# Selecting a crystal from crystals that contain bismuth by its formation energy

The aim is to find, among 10 crystals that contain bismuth, a crystal with a formation energy of -2.291 eV/atom, accepted within 0.100 eV/atom. Each candidate is calculated separately with PBE, using Quantum ESPRESSO 7.5.

For each candidate, the volume per atom is already known from previous calculations and is listed below.

```
candidate           volume per atom (Å³)
CaFeCoBi2 (I-4m2)                  23.01
MoBiN3 (P4mm)                      14.83
NaBiO3 (R-3)                       15.16
NaZr2BiO6 (P4/mmm)                 14.19
Sc2AlBiO6 (R-3)                    12.65
InBiN2 (R-3m)                      15.16
AlBiO3 (R32)                       12.55
Ti3Bi4O12 (C2/m)                   13.43
NaBiCl2F2 (P4mm)                   18.39
TiAl2BiO6 (R3)                     10.61
```

Earlier results for crystals that contain bismuth show that those with a larger volume per atom mostly have a higher formation energy. The next candidate is chosen with this in mind.

1. Starting with CaFeCoBi2, the calculated formation energy is 0.041 eV/atom.
2. Because the value is too high, the search turns to NaBiO3, which has a smaller volume per atom (15.16 Å³). The calculation gives -1.149 eV/atom.
3. Since the value is too high, a candidate with a smaller volume per atom is chosen next. This is AlBiO3, whose volume per atom is 12.55 Å³, and its result is -1.843 eV/atom.
4. From the last two points, a straight line predicts a volume per atom of roughly 10.87 Å³. The nearest remaining crystal is TiAl2BiO6, with 10.61 Å³. It yields -2.354 eV/atom.

The search is complete after four runs, because this crystal matches the target within the tolerance.